This section determines, by PBEsol calculations in VASP 6.6.1, the pressure for which the lattice parameter a of GaIn2As2P (Immm) is 3.855 Å, within 0.003 Å. The setting can take only the values 0, 1, 2 and 4 GPa, and no others are available for calculation.

At 4 GPa, the first run yields 3.798 Å. At this stage the result was too low. It is known that pressure usually shortens the lattice parameters. Accordingly, the search moved to 2 GPa, where the calculated value was 3.825 Å. A linear estimate from the last two runs places the target near -0.2 GPa. The closest available setting is 0 GPa, which gives 3.854 Å. As this is within the tolerance of the target value, no further runs were made. The search required three runs.